Share of Ge replaced by Si and the maximum atomic spin moment of HfMn3Fe3Ge6 (P2)

The task is to find the share of Ge replaced by Si at which the maximum atomic spin moment of HfMn3Fe3Ge6 (P2) reaches 1.600 μB, within 0.007 μB. PBEsol calculations in VASP 6.6.1 provide the answer. The available runs cover 0, 16.7, 66.7, 83.3 and 100 % and no settings in between.

Starting at 16.7 %, the result is 1.837 μB. The value exceeds the target. A single run gives no direction, so we try 66.7 % next and get 1.613 μB.

The step helps but does not reach the target. The next run, at 100 %, gives 1.544 μB. The results at 66.7 % and 100 % fall on either side of the target, so we run 83.3 % in between and obtain 1.577 μB. The search ends without a match. Settings 66.7 % and 83.3 % are neighbours and bracket the target of 1.600 μB, yet both results fall outside the tolerance. Setting 66.7 % comes closest with 1.613 μB. Linear interpolation between the two places the target at about 73 %.